### Control of mean nearest-neighbour distance in Ta3Nb2Ru3 (R-3m) by pressure

At which pressure does the mean nearest-neighbour distance of Ta3Nb2Ru3 (R-3m) come to 2.7473 Å, within 0.0020 Å? This question is addressed by PBE calculations performed with GPAW. Runs are available exclusively at 0, 3, 6 and 12 GPa, and no intermediate settings were examined.

The search begins at 12 GPa, where the value is 2.7249 Å. The result to date is too low. It is established that pressure usually brings the atoms closer together, so the search continues with 3 GPa, for which a value of 2.7514 Å is obtained. As the target is enclosed by the runs at 3 GPa and 12 GPa, we proceed to 6 GPa, between them, and obtain 2.7421 Å. Neither of the neighbouring settings 3 GPa and 6 GPa reproduces 2.7473 Å within the tolerance, although their results lie on either side of it. The closest value, 2.7514 Å, is that of 3 GPa. A linear estimate between the two places the target at about 4.3 GPa.